Among 12 crystals with the spinel structure that contain oxygen, one is to be found whose lattice parameter a equals 8.0780 Å within a tolerance of 0.0300 Å. The candidates are calculated one after another, with SevenNet-0+D3(BJ) in SevenNet.

Values of mean atomic mass, already available for all candidates, are listed here.

```
candidate,mean atomic mass (u)
Zn2GeO4,38.20
Zn2PbO4,57.42
MgIn2O4,45.42
CdAl2O4,32.91
In2CdO4,58.01
Ga2CdO4,45.12
ZnGa2O4,38.40
Sc2CdO4,38.05
HfZn2O4,53.32
Ga2CoO4,37.48
Zn2SnO4,44.78
Mg2SiO4,20.10
```

Earlier results for crystals with the spinel structure that contain oxygen show a tendency for a higher mean atomic mass to go with a larger lattice parameter a, and this tendency guides the search.

For Zn2GeO4, taken first, the lattice parameter a comes out as 8.4000 Å.

Since the result exceeds the target, the next candidate should have a lower mean atomic mass. CdAl2O4 is chosen (32.91 u), and 8.4170 Å is obtained.

The outcome for CdAl2O4 moves away from the target, so the mean atomic mass is seen to be an imperfect guide. The search is continued with the remaining candidates. A value above the target calls for a crystal with a lower mean atomic mass. The choice falls on Mg2SiO4 (20.10 u), which yields 8.0888 Å.

This crystal meets the target within the tolerance, and no further candidates are examined after three runs.